# Tuning the minimum optical phonon frequency of BaSrAl8 (Cmmm) by strain along [100] under uniaxial stress

The workflow varies the strain along [100] under uniaxial stress for BaSrAl8 (Cmmm). It stops when the calculated minimum optical phonon frequency is within 1.00 cm⁻¹ of 59.46 cm⁻¹. All runs use PBE in VASP. Calculations are restricted to the settings -1.6, -0.8, 0, +0.8 and +1.6 %.

The search starts at 0 %. The result is 64.45 cm⁻¹. The first value exceeds the target. To find the direction, a second run is made at +1.6 %. Its result is 53.73 cm⁻¹. A straight line through the last two runs reaches the target at about +0.74 %. The nearest available setting is +0.8 %. The run at +0.8 % gives 58.99 cm⁻¹. The result is close enough to the target. The search finishes after three runs.